# Which of the crystals that contain antimony comes closest to a target band gap

Among 11 crystals that contain antimony, which one reaches a band gap of 3.4 eV, within 0.1 eV? Candidates are calculated one by one with mBJ in VASP 6.6.1. For the structures themselves, a prior relaxation with PBE was used.

Already known for every crystal is the mean atomic mass, given in the table below.

```
candidate           mean atomic mass (u)
Ge2Sb2Te5 (Cm)                    114.09
K6BiSbS8 (Cm)                      51.36
NaTaAgSbO6 (R3)                    52.96
SbPO5 (C2/c)                       33.25
Si4BiSb3O14 (R-3m)                 41.39
AlGa2InSb2As2 (Cm)                 84.33
Al2GaIn2Sb5 (Cm)                   96.21
AlGaIn2Sb4 (Fmm2)                 101.67
Ga5Sb2As2P (Cm)                    77.30
K2AgSb (Cmcm)                      76.96
K2LiSb (Cmcm)                      51.72
```

For crystals that contain antimony, earlier results suggest that a higher mean atomic mass usually comes with a smaller band gap, so the choice follows that trend.

I began with Al2GaIn2Sb5 and got a band gap of 0.8 eV. Since the result is below the target, I picked Si4BiSb3O14, with a lower mean atomic mass of 41.39 u, and got 2.8 eV. With the last result too low, SbPO5 follows (mean atomic mass 33.25 u, which is lower), and it gives 4.1 eV. So the search ends without a match. Going by the results so far and the rule that guided the search, the crystal we want should have a mean atomic mass between 33.25 u and 41.39 u, but none of the untried candidates lies in that window. The closest I got was Si4BiSb3O14, at 2.8 eV.